### Finding a crystal with a set band gap among crystals of three elements

Which of 11 crystals of three elements has a band gap of 1.94 eV, within 0.08 eV? I calculate the band gap one candidate at a time with PBEsol in GPAW. All calculations start from structures relaxed with r2SCAN.

Below, I list the known mean atomic mass of every candidate.

<table>
<tr><th>candidate</th><th>structure</th><th>mean atomic mass (u)</th></tr>
<tr><td>Al3InAs4</td><td>Pm</td><td>61.9</td></tr>
<tr><td>LuPtSn</td><td>P-62m</td><td>162.9</td></tr>
<tr><td>Cu2PbO2</td><td>C2/c</td><td>73.3</td></tr>
<tr><td>Ge2PbS3</td><td>Immm</td><td>74.8</td></tr>
<tr><td>GaAlP2</td><td>I-42d</td><td>39.7</td></tr>
<tr><td>LiPd2Sn</td><td>Heusler</td><td>84.6</td></tr>
<tr><td>GePb2O6</td><td>C222</td><td>64.8</td></tr>
<tr><td>Ga2SnTe</td><td>I-42d</td><td>96.4</td></tr>
<tr><td>TiSiO4</td><td>I-4m2</td><td>23.3</td></tr>
<tr><td>Ga3AlAs4</td><td>P-43m</td><td>67.0</td></tr>
<tr><td>SiGe3O8</td><td>P2</td><td>31.2</td></tr>
</table>

Within crystals of three elements, earlier results link a higher mean atomic mass to a smaller band gap in most cases. I let this steer the search. I start with GePb2O6, which gives 0.81 eV. The result is below the target. Next is TiSiO4, whose mean atomic mass is lower at 23.3 u. It gives 2.00 eV. That puts it within the tolerance of the target, so this is the crystal sought, found after two runs.